This search goes through 13 films with (010) faces to find one with an ionisation energy of 5.8 eV within 0.1 eV. The calculations use AM05 in SIESTA 5.4.2, one crystal at a time. These calculations start from structures that had previously been relaxed with PBE.

Previous calculations have established the band gap of each candidate. These values are collected here.

| candidate | crystal structure | film | band gap (eV) |
|---|---|---|---|
| GaAl3N4(010) | Cm | 7.9 Å | 2.458 |
| HfO2(010) | P2_1/c | 10.4 Å | 2.271 |
| Ba2LaNbO6(010) | C2/m | 12.3 Å | 3.026 |
| Li2PdO2(010) | Immm | 5.7 Å | 0.864 |
| Y3Sc2InN6(010) | – | 7 Å, Y at the surface | 0.673 |
| GaInAsP(010) | Pmc2_1 | 7.2 Å | 1.167 |
| La2YSc2InN6(010) | – | 7 Å, La at the surface | 0.321 |
| Ga2S3(010) | Cc | 6.6 Å | 2.023 |
| Ga3AlAs4(010) | Cm | 8.2 Å | 1.164 |
| NaAlO2(010) | Pna2_1 | 10.6 Å | 3.081 |
| Al2GaAs2P(010) | Imm2 | 18.0 Å | 1.022 |
| AlGaIn2N4(010) | Cm | 6.7 Å | 1.092 |
| Sc2AlIn2N5(010) | Imm2 | 6.8 Å | 1.214 |

For films with (010) faces, previous results indicate that the ionisation energy is mostly higher where the band gap is larger. This trend is used to choose candidates.

1. Starting with Ga3AlAs4(010), we obtain an ionisation energy of 5.0 eV.
2. To bring the value up, we go to a larger band gap. The candidate Ga2S3(010), at 2.023 eV, gives 5.8 eV.

This crystal is the one sought, and the search ends with two runs in total.